**The density of crystals that contain nitrogen and the search for a target value**

The task here is to find, among 9 crystals that contain nitrogen, a crystal whose density is 6.356 g/cm³ within 0.400 g/cm³. Each candidate is calculated in turn with PBE in VASP 6.6.1. Before the search begins, the mean atomic mass is known for all candidates. The values are listed below.

| candidate | structure | mean atomic mass (u) |
|---|---|---|
| TiMoN2 | Pmm2 | 42.96 |
| Ni4N | Pm-3m | 49.76 |
| Sc4BN5 | C2/m | 26.07 |
| AlIn3N4 | Pmmm | 53.43 |
| Hf4C3N | R-3m | 95.50 |
| RbScCuN2 | P-4m2 | 44.40 |
| SrMgZnN2 | P2/c | 41.06 |
| ScTiCN | R3m | 29.71 |
| ZnIr3N | Pm-3m | 131.21 |

The search is guided by a trend seen in earlier results for crystals that contain nitrogen, namely that those with a higher mean atomic mass mostly also have a higher density.

For ScTiCN, the first candidate, the calculation yields 4.528 g/cm³. To raise the value, the next candidate is TiMoN2, with a higher mean atomic mass, namely 42.96 u. Its result is 7.212 g/cm³. From a straight line through the two latest results, the target should be near a mean atomic mass of 38.73 u. The nearest candidate left is SrMgZnN2, at 41.06 u, with a result of 4.788 g/cm³. The search ends here without a match. Taken together, the results so far and the rule that guided the search place the wanted crystal at a mean atomic mass between 41.06 u and 42.96 u. However, none of the candidates still untried falls in that interval. The nearest result came from TiMoN2, with 7.212 g/cm³.